Matching a set band gap across crystals that contain copper

The question is which of 9 crystals that contain copper has a band gap of 0.8 eV, within 0.1 eV. The band gap is calculated for one candidate at a time with LDA+U in SIESTA. The structures used here come from an earlier relaxation with r2SCAN. Already known for all candidates is the mean atomic mass. It appears in the table.

```
candidate           mean atomic mass (u)
Al2Cu2S3O (Pm)                     36.65
InCu7O4 (C2/m)                     51.97
Cu2HgSiO4 (Pmn2_1)                 52.47
AlCuS2 (R-3m)                      38.66
CdCu2SiO4 (Pmn2_1)                 41.45
AlCuSO (P2/m)                      34.65
CdCu2SnO4 (C2/m)                   52.78
CdCu4HgSi2O8 (Pm)                  46.96
AlCuO2 (R-3m)                      30.63
```

Earlier results for crystals that contain copper show a trend. Those with a higher mean atomic mass mostly have a smaller band gap. This guides the choice of candidate.

The first candidate is CdCu2SiO4. Its band gap comes out as 0.0 eV.

The value is too low. The search moves to a lower mean atomic mass. For AlCuO2, with 30.63 u, the result is 2.2 eV.

The last two results, joined by a straight line, suggest a mean atomic mass of about 37.52 u. Among those left, Al2Cu2S3O (36.65 u) is closest, and it gives 0.9 eV.

This result meets the target of 0.8 eV. The search ends with this crystal.